## The strain along [100] under uniaxial stress that gives Pb2O3 (Cmcm) a chosen uniaxial stress

This entry records a search for the strain along [100] under uniaxial stress at which Pb2O3 (Cmcm) attains a uniaxial stress of -4.265 GPa to within 0.400 GPa, using PBEsol in VASP. For this question the available runs cover -2, -1, +1 and +2 % only.

The opening run is made at -1 % and comes out at -1.983 GPa.

The value so far is too high, and since more stretching needs more tensile stress, the next setting to try is -2 %, which gives -4.065 GPa.

The value is close enough to the target of -4.265 GPa, which ends the search after two runs.